The minimum direct gap of AlP (zinc blende) as a function of the thickness of a film with (110) faces

This search aims to find the thickness of a film with (110) faces at which AlP (zinc blende) attains a minimum direct gap of 2.42 eV, to within 0.01 eV, using HSE06@PBE calculations in GPAW. The calculations start from structures that had already been relaxed with PBEsol. Runs were possible at 3.9, 7.7, 11.6 and 15.5 Å and at no other settings, which limits the question to these points.

The search opens with a run at 7.7 Å, which gives 2.55 eV. The result lies above the target, and with only one run the direction is unknown, so a second run follows at 3.9 Å, giving 3.23 eV.

The direction was wrong, so the next run is placed on the other side, at 15.5 Å, and gives 2.42 eV. After three runs, the setting 15.5 Å gives 2.42 eV, which meets the target of 2.42 eV.